**Finding the biaxial strain in the (0001) plane that gives CdBr2 (R-3m) the wanted basal-plane lattice thermal conductivity at 300 K**

The question is at which biaxial strain in the (0001) plane the basal-plane lattice thermal conductivity at 300 K of CdBr2 (R-3m) reaches 1.52 W/(m K), within 0.04 W/(m K). We answer it with rev-vdW-DF2 calculations in VASP. The set of possible runs is limited to -1.2, 0, +1.2 and +2.4 %.

The first run, at 0 %, gives 2.09 W/(m K). We're above the target, and from one run we can't see which way to go. The next run, at -1.2 %, gives 2.40 W/(m K). A straight line through the last two results hits the target at roughly +2.2 %. The nearest setting to that is +2.4 %, which gives 1.52 W/(m K). This is close enough to the target of 1.52 W/(m K), and we can stop.